We look for a change in volume per atom of 1.9 %, within 0.1 %, among 14 point defects in crystals that contain selenium, calculating one candidate at a time with PBE+D3(BJ) in VASP. Each candidate's distance to the site's neighbours is known from earlier calculations and is shown below.

```
candidate   crystal structure                                                                defect  mean distance to neighbours (Å)
GaInSeS                    Cm                                            Sb-doped, cell of 36 atoms                           2.8124
GaIn3Se2S2               P3m1                                                              16.7% Ge                           2.4285
ZrTiSe4                  P2/m                     6.25% Bi, −1.5% biaxial strain in the (100) plane                           3.0036
WMo3Se2S6                P3m1                                                               16.7% N                           1.9929
ZrTeSe                  P-6m2                                                              12.5% As                           2.6241
Hf3Te2Se4               P-3m1                                             S-doped, cell of 36 atoms                           2.5103
ScSbTe2Se                 R3m                                                               14.3% P                           2.5527
TaMoSe2S2               P-6m2                                             V-doped, cell of 24 atoms                           2.4818
ZrHfSeS3                 P3m1                                            Sb-doped, cell of 36 atoms                           2.9335
Pt2TeSeS2                  Pm                                             I-doped, cell of 24 atoms                           2.7326
Mo2TeSe3                 P3m1                                             V-doped, cell of 24 atoms                           2.5667
Pt2Se3S                    Pm                                                              12.5% In                           2.6710
HfSn2SeS5                P3m1                                                                 5% Sb                           2.9308
Mo2TeSe2S                P3m1  Sb-doped, +1.6% biaxial strain in the (0001) plane, cell of 24 atoms                           2.7824
```

Earlier results for point defects in crystals that contain selenium show that those with a larger distance to the site's neighbours mostly have a larger change in volume per atom. We use this to guide the choice. The calculation for Sb-doped GaInSeS, the first candidate, gives 1.4 %. Too low. We pick a crystal with a larger distance to the site's neighbours, HfSn2SeS5 with 5% Sb (2.9308 Å), and get 0.5 %. The result for HfSn2SeS5 with 5% Sb moved away from the target, against the rule of thumb, so distance to the site's neighbours is not all that counts. We continue the search. Since the value is too low, the next candidate has a larger distance to the site's neighbours: ZrTiSe4 with 6.25% Bi with 3.0036 Å, giving 1.9 %. This is the crystal we were looking for.